Runs with MACE-MPA-0 in MACE 0.3.16 are used to locate the strain along [1-100] under uniaxial stress at which the transverse strain of Nb2MoN3 (P-6m2) equals -0.9 %, within 0.1 %. Available settings for the runs: -3, -1.5, +1.5 and +3 %. No other values can be run.

Initial setting -3 %. Result: 0.9 %. So far the value is too high. The next run uses -1.5 %, chosen because a crystal that is stretched in one direction usually shrinks across it. It gives 0.4 %. Straight-line estimate: +2.4 %. Next run at the nearest available setting, +3 %. Result -0.9 %. That meets the target -0.9 % within tolerance. Search stopped after three runs.